Target effective hole mass among crystals of four elements

Among 10 crystals of four elements, I search for an effective hole mass of 0.632 mₑ within 0.080 mₑ, using PBE in Quantum ESPRESSO 7.5 for one candidate after another. The crystal structures had been relaxed with LDA before these calculations.

I list below the band gap of each candidate, as known from earlier calculations.

| candidate | band gap (eV) |
|---|---|
| ZrHfNi2Sn2 (R3m) | 0.5 |
| CsKH2F4 (I422) | 6.7 |
| BaSrZr2O6 (Amm2) | 3.4 |
| GaIn2BiO6 (R3) | 1.8 |
| AlGaIn2O6 (R3) | 2.4 |
| YScGaN3 (P3m1) | 0.8 |
| TaAlGe2O6 (Fm-3m) | 2.1 |
| InCdS2Cl (P2/m) | 0.8 |
| Sc2AlInN4 (Pmmm) | 0.9 |
| LuGaIn2O6 (R3) | 2.4 |

In earlier results for crystals of four elements, the effective hole mass mostly rises with the band gap, so a larger band gap points to a larger effective hole mass. I picked candidates on that basis.

Starting with GaIn2BiO6, I obtain an effective hole mass of 1.998 mₑ. That is too high, so I take a crystal with a smaller band gap next: YScGaN3, with 0.8 eV. It gives 0.669 mₑ. So this crystal is the one I was looking for, found after two runs.